We looked for the biaxial strain in the (001) plane at which LuTaO4 (P2/c) has an in-plane stress of 6.88 GPa, to within 0.70 GPa, using PBE in VASP. Runs were only possible at -3, -1.5, +1.5 and +3 %.

We started at +1.5 %, which gave 3.69 GPa.

Because more stretching needs more tensile stress and the last result was too low, the next setting followed directly: +3 %. Its run gave 7.08 GPa.

This was within the tolerance, so the search ended after two runs.